## A target elastic constant C33 among crystals that contain germanium

Among 11 crystals that contain germanium, we seek one with an elastic constant C33 of 40.26 GPa, allowing a deviation of 9.00 GPa. Each candidate is calculated separately with WC, using SIESTA 5.4.2.

The table below shows the mean nearest-neighbour distance of every candidate, as known from earlier calculations.

```
candidate  structure  mean nearest-neighbour distance (Å)
SiGe           P-6m2                               2.3934
GeO2          P3_121                               1.7771
MgGeN2          R-3m                               2.1019
HfGeO4         I-4m2                               1.9511
GePb2C           R3m                               2.4415
ZnGeAs2        I-42d                               2.4507
GeS2          P3_121                               2.2692
GeSn           P-3m1                               2.6371
MgGeAs2        I-42d                               2.5054
MgGeN2           R3m                               1.8943
NaGe2      CdI2 type                               2.7087
```

In earlier results for crystals that contain germanium, a lower elastic constant C33 mostly appears together with a larger mean nearest-neighbour distance, and the search used this relation to decide which candidates to calculate.

The first candidate is HfGeO4, which gives 234.47 GPa.

The result is too high. A crystal with a larger mean nearest-neighbour distance is chosen next, namely ZnGeAs2, with 2.4507 Å, and the calculation gives 109.37 GPa.

Being above the target, this calls for a larger mean nearest-neighbour distance. The next candidate is therefore GeSn, whose mean nearest-neighbour distance of 2.6371 Å leads to 101.30 GPa.

Since the value lies above the target, the search moves to a larger mean nearest-neighbour distance and takes NaGe2 (2.7087 Å), which yields 34.43 GPa.

This crystal is therefore the one the search was looking for, found after four runs.